**Screening crystals of space group R3m for a target elastic constant C12**

This search looked for a crystal among 10 crystals of space group R3m whose elastic constant C12 was 9.05 GPa to within 0.80 GPa. Each candidate was calculated separately with rev-vdW-DF2 in VASP 6.6.1.

For each candidate, formation energy was available from earlier calculations and is shown here.

```
candidate  formation energy (eV/atom)
BiSbTe3                        -0.175
AlBAsN                         -0.636
ReSeS                          -0.246
GaInSe2                        -0.500
LiPO3                          -2.084
BiSbSe3                        -0.331
Al2SeS                         -0.864
In2SeS                         -0.536
BiSbS3                         -0.411
WSe2                           -0.549
```

Among crystals of space group R3m, a higher formation energy had mostly gone with a lower elastic constant C12 in earlier results, and the choice was guided by this.

The first calculation, for GaInSe2, gave 20.59 GPa.

The result was above the target, so the next candidate had a higher formation energy. This was ReSeS (-0.246 eV/atom), which gave 9.13 GPa.

Its result lay close enough to the target of 9.05 GPa, so this was the crystal that was looked for.